# Locating the share of Al replaced by Ga at which Al3Ir (P6_3/mmc) attains a required lattice parameter c

The aim here is to find the share of Al replaced by Ga for which Al3Ir (P6_3/mmc) has a lattice parameter c of 7.743 Å, to within 0.002 Å. Calculations were carried out with MACE 0.3.16 at the MACE-MPA-0 level. Runs are available at 0, 1.85, 4.17 and 16.67 % and at no other settings.

The first run, at 4.17 %, gives 7.748 Å.

The value exceeds the target. To establish the direction of change, we ran a second calculation at 16.67 %, which yields 7.781 Å.

A linear estimate based on the last two points places the target near 2.3 %. We therefore ran at 1.85 %, the closest setting available, and obtained 7.742 Å.

As this falls within the tolerance, the search stops, having taken three runs in total.